We want the share of Rb replaced by Ba at which RbAu (CsCl type) has a maximum gap near the Fermi level of 0.32 eV, within 0.01 eV. To find it, runs are made with r2SCAN+D4 in the unnamed code. Calculations can be run only at the following settings: 0, 3.7, 6.25 and 12.5 %.

The first run, at 3.7 %, gives 0.44 eV. That is too high, and one run does not show which way to go, so a second run is made at 12.5 %. It gives 0.32 eV. Since this is close enough to 0.32 eV, the search ends at this point.